Candidates: 15 crystals that contain germanium. Wanted: a mean nearest-neighbour distance of 1.7799 Å, tolerance 0.0300 Å. The mean nearest-neighbour distance is computed candidate by candidate with MACE-MPA-0 in MACE 0.3.16.

The table lists the mean atomic mass of all candidates, known beforehand.

| candidate | structure | mean atomic mass (u) |
|---|---|---|
| Co2NiPtSi2Ge2 | I4mm | 71.6 |
| TiTaGe2O6 | P4/mmm | 47.0 |
| Ti2GePbO6 | P4/mmm | 47.2 |
| SiGe | R3m | 50.4 |
| Y2Ge2O7 | C2/c | 39.6 |
| Ir4Si3Ge | Pm | 115.7 |
| TiTaGe2 | Immm | 93.5 |
| GeO2 | I-42d | 34.9 |
| SiGeN2O | P1 | 28.9 |
| Sc2GeS4 | I-4m2 | 41.5 |
| Si4Ge3SnPb3C5 | Pm | 70.7 |
| ZrCo6SiGe5 | P6mm | 64.3 |
| Ge6Sn2TeSe7 | Pm | 84.6 |
| Si4GeSn | P3m1 | 50.6 |
| MgGe2B2 | Pnnm | 38.2 |

Earlier results for crystals that contain germanium show a trend. Those with a higher mean atomic mass mostly have a larger mean nearest-neighbour distance. This guides the choice of the next candidate. The first candidate is TiTaGe2. Its mean nearest-neighbour distance comes out as 2.6249 Å. That is too high. Next comes a crystal with a lower mean atomic mass: SiGeN2O, at 28.9 u. It gives 1.7144 Å. Drawing a straight line through the last two results gives a mean atomic mass of about 33.5 u. GeO2, at 34.9 u, is the nearest candidate left. Its result is 1.7671 Å. The target was 1.7799 Å. This crystal meets it. No further candidates are needed.